We determine the strain along [1-100] under uniaxial stress for which the mean nearest-neighbour distance of SiGe (wurtzite) equals 2.3836 Å within 0.0020 Å, and we do so by running r2SCAN calculations in the unnamed plane-wave code. Our runs are limited to the settings -2, -1, 0, +1 and +2 %.

The first run, at 0 %, gives 2.3965 Å.

The current value is too high, and stretching a crystal usually moves its atoms apart. The next setting is therefore -1 %. It returns 2.3845 Å.

This lies within the tolerance of the target, so the search ends after two runs.